The question: at which biaxial strain in the (0001) plane does the density of AlAs (wurtzite) reach 3.599 g/cm³, within 0.008 g/cm³? We answer it with PBE calculations in VASP 6.6.1. The available settings are 0, +1, +2 and +3 %. No other values can be run.

At +2 %, the first run gives 3.485 g/cm³. The value so far is too low. Since stretching a crystal usually lowers its density, the next setting is 0 %. It gives 3.594 g/cm³. This is within the tolerance. The search ends after two runs.